**A search through crystals of space group Cm that contain germanium for a given mean nearest-neighbour distance**

One of 16 crystals of space group Cm that contain germanium is wanted with a mean nearest-neighbour distance of 2.693 Å, within 0.030 Å. Candidates are calculated one at a time with MACE-MPA-0, using MACE.

Each candidate comes with a known mean atomic mass, collected in the table below.

<table>
<tr><th>candidate</th><th>mean atomic mass (u)</th></tr>
<tr><td>Si4GeSn</td><td>50.6</td></tr>
<tr><td>Si5Ge2C3</td><td>32.2</td></tr>
<tr><td>GePb3C2</td><td>119.7</td></tr>
<tr><td>Ge2Sn2Te3Se</td><td>105.6</td></tr>
<tr><td>Si4GeSn2C</td><td>54.3</td></tr>
<tr><td>Si4Ge4Sn3Pb</td><td>80.5</td></tr>
<tr><td>HfGePb2N4</td><td>90.2</td></tr>
<tr><td>Ta3WSi4Ge4</td><td>94.1</td></tr>
<tr><td>Si6GeC</td><td>31.6</td></tr>
<tr><td>SiGe4Sn3C2</td><td>69.9</td></tr>
<tr><td>Si18GeSn</td><td>34.8</td></tr>
<tr><td>ZrSi3Ge2C2</td><td>43.1</td></tr>
<tr><td>CoNiGeS4</td><td>45.5</td></tr>
<tr><td>Co8Si7Ge</td><td>46.3</td></tr>
<tr><td>TaSiGe</td><td>93.9</td></tr>
<tr><td>Si3Ge2PbC2</td><td>57.6</td></tr>
</table>

In earlier calculations on crystals of space group Cm that contain germanium, a higher mean atomic mass has mostly been accompanied by a larger mean nearest-neighbour distance, which gives the search a sensible direction. For Si4GeSn, the first crystal tried, the result is 2.401 Å. That is too low, so the next candidate should have a higher mean atomic mass: Si4Ge4Sn3Pb, with 80.5 u. It gives 2.484 Å. Being too low, the result points towards a higher mean atomic mass, so Ge2Sn2Te3Se is tried next. Its mean atomic mass is 105.6 u, and it yields 2.884 Å. On a linear estimate from the last two results, the target lies at a mean atomic mass near 93.6 u. TaSiGe, with 93.9 u, is the closest of the remaining crystals and gives 2.713 Å. The result sits close enough to the target to settle the matter, and the search ends with this crystal after four runs.